Finding the biaxial strain in the (001) plane that gives NiCuRh (I4mm) a chosen maximum atomic spin moment

The aim is to find the biaxial strain in the (001) plane at which NiCuRh (I4mm) has a maximum atomic spin moment of 0.35 μB, within 0.01 μB. Each run is an LDA calculation in GPAW. Before these calculations, the structures had been relaxed with PBE. The search is limited to the settings -1, 0, +1 and +2 %, since runs are possible there and nowhere else.

Starting at +2 %, the calculation gives 0.47 μB.

An end setting was tried first, and the value it gave lies above the target. The remaining candidates are therefore all on one side. +1 % is next and yields 0.43 μB.

A straight line through the last two runs reaches the target at about -1.0 %. The nearest available setting is -1 %, which gives 0.36 μB.

That lies within the tolerance around the target of 0.35 μB. The search stops here.

The following table gives each run in sequence, from first to last.

```
strain (%)  max. spin moment of an atom (μB)
2                                       0.47
1                                       0.43
-1                                      0.36
```